We seek, among 12 crystals of space group P4/mmm, one with an elastic constant C11 of 354 GPa (tolerance 20 GPa). Candidates are calculated one by one with PET-OMAD-S in UPET.

The candidates and their volumes per atom, as found in earlier calculations, are given in the table.

| candidate | volume per atom (Å³) |
|---|---|
| Mg2CdPCl3 | 20.941 |
| CrMoO6 | 12.611 |
| Al7Si | 15.823 |
| Zn4HgAs3 | 19.648 |
| Li2InPb | 20.202 |
| CaMg2BiN | 18.906 |
| GaPt6Bi | 15.971 |
| KZn4As3 | 21.107 |
| TiNbRu6 | 14.012 |
| TaRh | 15.372 |
| MgZnAg6 | 16.386 |
| Hf2CN | 11.788 |

In earlier results for crystals of space group P4/mmm, the volume per atom and elastic constant C11 mostly move in opposite directions, a larger volume per atom going with a lower elastic constant C11. This shapes the choice.

The first candidate is CrMoO6. Its elastic constant C11 comes out at 527 GPa. Above target, so the next candidate has a larger volume per atom. This is GaPt6Bi, at 15.971 Å³, giving 238 GPa. The linear estimate for the volume per atom is about 14.622 Å³. The nearest candidate left is TiNbRu6 (14.012 Å³), giving 357 GPa. We have found the crystal matching 354 GPa, after three runs.